Search for the pressure that brings the lattice parameter b of AlGa3B2N6 (Cm) to 2.9577 Å, within 0.0020 Å, using PBEsol calculations in VASP. Calculations are limited to the settings 0, 2.5, 5 and 10 GPa.

Run 1, at 0 GPa, gives 2.9710 Å. 5 GPa next, because the value is too high and pressure usually shortens the lattice parameters. Result: 2.9453 Å. Drawing a straight line through the last two points puts the target near 2.6 GPa. The closest setting on offer is 2.5 GPa. Result: 2.9582 Å. That meets the target of 2.9577 Å within tolerance. No further runs needed.

For reference, the full list of runs, in the sequence they were done:

```
pressure (GPa)   b (Å)
0               2.9710
5               2.9453
2.5             2.9582
```